Target: a maximum gap near the Fermi level of 1.72 eV for Hf2TiVO8 (Cm), with a tolerance of 0.01 eV. The setting to vary is the share of O replaced by N, and the calculations use PBEsol in VASP 6.6.1. We can only run the calculations at 0, 4.17, 6.25 and 12.5 %.

The first run, at 6.25 %, gives 1.75 eV. That is too high. One run does not show which way to go, so a second run follows at 0 %. It gives 2.25 eV. This moved away from the target. We switch to the other side and run at 12.5 %, which gives 1.70 eV. The search stops here. The results for 6.25 % and 12.5 %, adjacent settings, enclose the target of 1.72 eV, but neither is close enough. We record 12.5 %, with 1.70 eV, as the closest, and estimate by linear interpolation that the target would be reached at about 10.0 %.

Below is the full list of runs, kept in the order in which they were done.

```
share replaced (%)	max. gap near the Fermi level (eV)
6.25	1.75
0	2.25
12.5	1.70
```